Which of the crystals of space group P3m1 has the wanted minimum optical phonon frequency

This entry searches 14 crystals of space group P3m1 for one with a minimum optical phonon frequency of 224 cm⁻¹, within 8 cm⁻¹. Candidates are calculated one by one with PBE in SIESTA 5.4.2.

The mean atomic mass of each candidate is already known:

| candidate | mean atomic mass (u) |
|---|---|
| ZnSnTeSe | 98 |
| SiC2 | 17 |
| MgSnN2 | 43 |
| AlGaPN | 35 |
| ZnCdSeS | 72 |
| SrGaGeH | 58 |
| AlB2PN2 | 18 |
| V2GeSn | 73 |
| Al3SbAs2 | 59 |
| Al3Sb2As | 67 |
| SrGaSiH | 47 |
| SrGaSnH | 69 |
| AlBN2 | 16 |
| ZnCdHgS3 | 79 |

For crystals of space group P3m1, earlier results indicate that the minimum optical phonon frequency is mostly lower where the mean atomic mass is higher. The search uses this to decide which candidate to try.

The search starts with Al3Sb2As. The result is 49 cm⁻¹. That is too low. So the next candidate has a lower mean atomic mass: AlBN2, with 16 u. It gives 308 cm⁻¹. By a straight line through the two latest results, the target lies near a mean atomic mass of 33 u. AlGaPN is closest among the rest, at 35 u, and gives 112 cm⁻¹. A linear estimate from the last two results gives a mean atomic mass of about 24 u. The nearest candidate left is AlB2PN2 (18 u). Result: 165 cm⁻¹. Below the target. A lower mean atomic mass is needed, so SiC2 comes next, with 17 u. Its result is 228 cm⁻¹. This is the one that was looked for, with the target of 224 cm⁻¹ met.